Setting pressure to reach a given density in Ta (bcc)

The pressure giving Ta (bcc) a density of 16.998 g/cm³ (within 0.060 g/cm³) is sought. Each run uses PBE in GPAW. Runs are available only at 0, 4, 8, 12 and 16 GPa.

At 0 GPa: 16.392 g/cm³.

Because pressure raises the density, a value that is too low calls for a step toward 4 GPa. Run at 4 GPa: 16.723 g/cm³.

A line through the last two results gives about 7.3 GPa. Nearest setting is 8 GPa, result 17.038 g/cm³.

The result is close enough to 16.998 g/cm³. Search ends.